# Selecting a crystal from crystals that contain bismuth by its maximum zone-centre phonon frequency without LO shift

Goal: one of 15 crystals that contain bismuth with a maximum zone-centre phonon frequency without LO shift of 223.58 cm⁻¹, within 20.00 cm⁻¹. Candidates are calculated singly with SevenNet-l3i5 in SevenNet.

The table gives the bulk modulus of each candidate, taken from earlier calculations.

```
candidate           bulk modulus (GPa)
GaNi2Bi (Pmc2_1)                    87
In2Ni3Bi2 (C2/m)                    89
AlRuBi2O6 (R-3)                    117
K2NbBiO6 (Fm-3m)                   126
BiAsO4 (Cmmm)                      150
LiBiO2 (P6_3/mmc)                   83
InNi2Bi (Pmn2_1)                    98
GaPd3BiS2 (R-3m)                    47
Sr2AlBiO6 (P4/mmm)                 125
CaSnBi2O6 (R-3)                     73
Al3BiO6 (Cm)                        98
MgSnBi2 (R3m)                       24
NaHf2BiO6 (Fm-3m)                  169
Mg2Bi (I4/mmm)                      41
YScAlBiO6 (R3)                     143
```

Among crystals that contain bismuth, a higher bulk modulus has mostly gone with a higher maximum zone-centre phonon frequency without LO shift in earlier results, and this guides my choice.

First I calculate YScAlBiO6 and get 634.60 cm⁻¹. That is too high, so I take a crystal with a lower bulk modulus next: CaSnBi2O6, whose bulk modulus is 73 GPa. It gives 586.06 cm⁻¹. Too high, so I move to a lower bulk modulus and pick Mg2Bi (41 GPa). The result is 220.47 cm⁻¹. This crystal meets the target, and I end the search.